Target for Sr2ScVO6 (P4/mmm): a lattice parameter a of 3.9088 Å, within 0.0020 Å. I vary the pressure and calculate each setting with PBEsol in SIESTA 5.4.2. Runs are possible at 0, 2, 4 and 6 GPa only, so I have to work with those points.

At 0 GPa the first run gives 3.9524 Å.

The value so far is too high. Since pressure usually shortens the lattice parameters, I moved to 2 GPa, which gives 3.9366 Å.

A straight line through the last two runs reaches the target at about 5.5 GPa. The nearest available setting is 6 GPa, which gives 3.9078 Å.

This is close enough to 3.9088 Å, and the search ends.